Finding the pressure that gives BaO (rock salt) the wanted band gap

Target: a band gap of 2.21 eV for BaO (rock salt), within 0.02 eV, to be reached by adjusting the pressure. Runs use r2SCAN in the unnamed plane-wave code. Calculations are available at 0, 2, 4 and 8 GPa and at no other settings.

A first calculation at 0 GPa yields 2.38 eV. The first run used an extreme setting and gave a value that is too high, so only settings on one side remain. Next is 2 GPa, which gives 2.29 eV.

A straight line through the last two runs reaches the target at about 3.8 GPa. The nearest available setting is 4 GPa, which gives 2.21 eV. With 2.21 eV at 4 GPa, the search ends after three runs.